We determine, with LDA calculations in FLEUR MaX-R8.1, the strain along [0001] under uniaxial stress that brings the c-axis Drude plasma energy of Be (hcp) to 4.89 eV within 0.04 eV. Structural relaxation was done separately, with PBEsol, before these calculations. The available settings are limited to -2.4, -1.2, 0, +1.2 and +2.4 %.

A first calculation at -2.4 % gives 5.09 eV.

With the extreme setting already giving too high a value, only settings in one direction are left to test. Next is -1.2 %, with a result of 4.91 eV. With this result inside the tolerance, the search is complete after two runs.